The question addressed here is at which strain along [0001] under uniaxial stress the volume per atom of ScAlO3 (R3c) reaches 9.946 Å³, within 0.010 Å³, and calculations with SIESTA at the RPBE level are used to answer it. Only the settings -3.6, -2.4, -1.2 and 0 % are accessible to the calculations, which restricts the comparison to these points.

The opening run is made at 0 % and returns 10.197 Å³. The result so far was too high, and since stretching a crystal usually gives it more volume, the next run used -2.4 %, which gave 10.031 Å³.

Linear estimation from the two most recent results places the target near -3.6 %. The closest setting on offer is -3.6 %, where the result is 9.948 Å³. This value is within the tolerance of the target, so no further runs were needed, and the search was complete after three runs.